# Searching crystals that contain magnesium for a chosen band gap

The goal was to find, among 8 crystals that contain magnesium, a crystal with a band gap of 0.9 eV, give or take 0.1 eV. Candidates were calculated one by one with PBE in Quantum ESPRESSO. The atomic positions and cells came from an earlier relaxation with PBEsol.

The table gives the mean atomic mass of each candidate, known in advance.

| candidate | mean atomic mass (u) |
|---|---|
| MgV3Cu3Pd (P4mm) | 59 |
| Mg3Zn5O8 (P3m1) | 33 |
| MgPbSeS (P4/mmm) | 86 |
| Mg3Sn (P6_3/mmc) | 48 |
| CaMg3CdO5 (Imm2) | 31 |
| MgS (P6_3mc) | 28 |
| MgTiO3 (R32) | 24 |
| Ca2Mg2CdO5 (Immm) | 32 |

Earlier results for crystals that contain magnesium showed that those with a higher mean atomic mass mostly had a smaller band gap, and this guided the choice. CaMg3CdO5 was calculated first. Its band gap came to 2.4 eV. That was too high, so the next candidate had a higher mean atomic mass: Mg3Sn, with 48 u. It gave 0.0 eV. Too low, and the search moved to a lower mean atomic mass, choosing Mg3Zn5O8 (33 u), which gave 1.2 eV. The search ended without a match. Judging by the results so far and the rule that had guided the search, the crystal we wanted should have had a mean atomic mass between 33 u and 48 u, yet none of the untried candidates fell in that range. The closest result, after three runs, was that of Mg3Zn5O8, at 1.2 eV.